I wanted to find the pressure at which WSe2 (P6_3/mmc) has a volume per atom of 18.83 Å³ (tolerance 0.08 Å³), so I ran tblite 0.8.0 with GFN1-xTB at several settings. Any run I do has to be at one of 0, 1.5, 3 and 6 GPa, as no other settings are possible.

My first run, at 1.5 GPa, gave 18.35 Å³. The last result was too low, and since pressure lowers the volume per atom, 0 GPa was the sensible next setting. That run gave 18.85 Å³. This meets the target of 18.83 Å³ within the tolerance, and I ended the search after two runs.